This search concerns Sn2SO (single layer). We want the biaxial strain in its plane at which its film height is 2.745 Å, within 0.004 Å. All runs use PBEsol in Quantum ESPRESSO. The available settings are -2, -1, 0, +1 and +2 %. No other values can be used.

The search starts at 0 %, with a result of 2.775 Å. The result is above the target. To find the direction, we run at +1 %. This gives 2.753 Å. We keep going in the same direction. At +2 % we get 2.735 Å. We stop here. The target of 2.745 Å lies between the values from +1 % and +2 %, and no setting lies between them. Both values are outside the tolerance. +1 % comes closest with 2.753 Å. Interpolation gives an estimate of about +1.4 %.